**Which pressure gives ZnO (wurtzite) the wanted minimum direct gap**

I looked for the pressure that brings the minimum direct gap of ZnO (wurtzite) to 2.567 eV, within 0.006 eV, using HSE06@PBE in GPAW 26.7.0 and trying one setting after another. For the structures, I took the ones previously relaxed with PBEsol. I should add that I can only run the calculations at 0, 2, 4 and 8 GPa and at nothing in between.

My starting point was 2 GPa, and the result there was 2.599 eV.

Since the result was too high and one point alone gives no direction, I added a run at 8 GPa, which came out at 2.691 eV.

The last two runs, joined by a straight line, point to about -0.1 GPa. I ran the nearest setting available, 0 GPa, which came out at 2.566 eV.

Since this lies within the tolerance, the search was complete after three runs.